At which share of Sc replaced by Al does the volume per atom of YSc3Ga2N6 (Pmm2) reach 10.863 Å³, within 0.100 Å³? Calculations with PBE in VASP 6.6.1 are used to find out. No setting other than 0, 33.3, 66.7 and 100 % is available for a run.

Starting at 0 %, the calculation returns 11.611 Å³.

A value too high at the extreme setting leaves settings on one side only. Of these, 33.3 % comes next. Its result is 11.173 Å³.

The last two runs, joined by a straight line, meet the target near 57 %. Of the available settings, 66.7 % is closest. It gives 10.607 Å³.

The results for 33.3 % and 66.7 %, two neighbouring settings, enclose the target of 10.863 Å³, yet neither is within the tolerance. No setting is found. The best available is 66.7 %, with 10.607 Å³. Linear interpolation between the two suggests about 52 %.

Below, the same runs appear in tabular form, earliest first.

| share replaced (%) | volume per atom (Å³) |
|---|---|
| 0 | 11.611 |
| 33.3 | 11.173 |
| 66.7 | 10.607 |